### Finding a target mean nearest-neighbour distance among crystals that contain iron

The aim was to find which of 15 crystals that contain iron had a mean nearest-neighbour distance of 2.583 Å, within 0.020 Å. The mean nearest-neighbour distance was calculated for one candidate at a time with MACE-MPA-0 in MACE. The mean atomic mass of every candidate was already known and is listed below.

```
candidate              mean atomic mass (u)
CaFe2Se4 (spinel)                     66.81
MnFe4Co3 (Cmmm)                       56.89
TaFePb2O6 (Pmm2)                      74.72
FeCo7 (Fmmm)                          58.55
RbFe2S3 (Cmcm)                        48.89
TiFeSb (half-Heusler)                 75.16
ZrFe2 (cubic Laves)                   67.64
Fe3NiAsP (Pmn2_1)                     55.35
MnFe (WC type)                        55.39
FeCo (C2/m)                           57.39
Fe2Ni5 (Immm)                         57.88
FeCo5 (P-62m)                         58.42
Fe3Co5 (Pmm2)                         57.78
Fe4NiPd3B8 (Cm)                       42.99
FeCuPt2 (P4/mmm)                     127.39
```

The choice of the next candidate was guided by earlier results for crystals that contain iron: in these, a higher mean atomic mass was mostly found together with a larger mean nearest-neighbour distance.

The first calculation, for FeCo5, gave a mean nearest-neighbour distance of 2.496 Å.

Being too low, this pointed to a crystal with a higher mean atomic mass. The choice was CaFe2Se4, with 66.81 u, and it gave 2.507 Å.

From the last two results, a straight line pointed to a mean atomic mass of about 124.78 u. The remaining crystal closest to this was FeCuPt2, with 127.39 u. Its result was 2.668 Å.

The result was above the target, and the next candidate was chosen with a lower mean atomic mass. This was TiFeSb (75.16 u), which gave 2.570 Å.

The target of 2.583 Å was met by TiFeSb, at 2.570 Å, after four runs.